For CaF2 (fluorite), we look for the pressure that brings the band gap to 7.625 eV, allowing a deviation of 0.040 eV, and we do so by running PBE calculations in VASP. In answering this, we are restricted to the settings at which a run can be made, namely 0, 4, 8 and 16 GPa.

The first run, at 4 GPa, gives 7.374 eV. We are below the target and need a second point to see which way to go. At 0 GPa the calculation gives 7.104 eV. If we draw a straight line through the last two results, it meets the target at roughly 7.7 GPa. We therefore run at 8 GPa, the closest setting available, and obtain 7.608 eV. That falls within the tolerance, so no further runs are needed, and the search is complete after three runs.